## Screening crystals of three elements for a chosen transverse speed of sound

Goal: among 9 crystals of three elements, find one whose transverse speed of sound is 3.11 km/s within 0.08 km/s. Calculations use MACE-MPA-0 in MACE, one crystal at a time. For all candidates, the mean atomic mass is known in advance:

| candidate | structure | mean atomic mass (u) |
|---|---|---|
| Sc3InN4 | Pm-3m | 38.2 |
| Rb2SeBr6 | Fm-3m | 81.0 |
| AlIn3N4 | P3m1 | 53.4 |
| Ta2NbW3 | Cmm2 | 167.7 |
| MgZn5O6 | Cm | 37.3 |
| Zr4H7O | P-43m | 32.3 |
| TaVO4 | P2_1/c | 49.3 |
| FeNi6Pt | Fm-3m | 75.4 |
| Si3GeC2 | I-4m2 | 30.2 |

Earlier results show a trend for crystals of three elements. A higher mean atomic mass usually comes with a lower transverse speed of sound. We choose candidates with this in mind.

1. The first candidate is Sc3InN4. Its transverse speed of sound comes out as 5.13 km/s.
2. Since the result is too high, the next candidate has a higher mean atomic mass: Rb2SeBr6, at 81.0 u, giving 1.14 km/s.
3. A straight line through the last two results puts the target at a mean atomic mass of about 59.9 u. Of the remaining crystals, AlIn3N4 comes nearest (53.4 u). It gives 3.12 km/s.

That is the crystal we were after. The search ends.